# Selection from crystals that contain nickel by density of states near the Fermi level

The search covers 13 crystals that contain nickel, with a target density of states near the Fermi level of 0.637 states/eV per atom and a tolerance of 0.040 states/eV per atom. The density of states near the Fermi level of one candidate at a time is calculated with TPSS in VASP. For each candidate, the mean nearest-neighbour distance from previous calculations is given in the table below.

| candidate | structure | mean nearest-neighbour distance (Å) |
|---|---|---|
| NiCu2Sn | Heusler | 2.60 |
| In2Ni3Au | P6/mmm | 2.59 |
| CoNiIrW | Pmmm | 2.58 |
| MnGaNi2 | Heusler | 2.48 |
| NiPdP | P-62m | 2.34 |
| FeNi3 | Cu3Au type | 2.48 |
| AlNi | CsCl type | 2.49 |
| CoNi4PdPt2 | Pmmm | 2.54 |
| NiIr5 | P-6m2 | 2.65 |
| FeNiP | P-62m | 2.22 |
| NiSi | Pmmn | 2.34 |
| NiSi2 | fluorite | 2.34 |
| NiPd3Si2Ge2 | Pm | 2.42 |

The choice of candidates follows a trend seen in earlier results for crystals that contain nickel, where a larger mean nearest-neighbour distance mostly goes with a higher density of states near the Fermi level. Candidate 1 is NiSi, and the result is 0.272 states/eV per atom. Since the value falls short of the target, a crystal with a larger mean nearest-neighbour distance is chosen next. This is MnGaNi2, at 2.48 Å, which gives 0.676 states/eV per atom. This matches the target within the tolerance, so this crystal is the one sought.